Using PBEsol in Quantum ESPRESSO, I searched for the strain along [100] under uniaxial stress at which the calculated density of Ru2SiGe (P2_1) equals 9.183 g/cm³ to within 0.006 g/cm³. Calculations can be carried out only at the following settings: 0, +1.5, +3 and +4.5 %.

The first run, at 0 %, gave 9.312 g/cm³.
It is known that stretching a crystal usually lowers its density. As my value so far was too high, I moved to +3 %, where the calculation gave 9.229 g/cm³.
The last two runs, joined by a straight line, point to about +4.7 %. At +4.5 %, the closest available setting, I obtained 9.187 g/cm³.
This is close enough to 9.183 g/cm³ to fall within the tolerance, so no further runs were needed.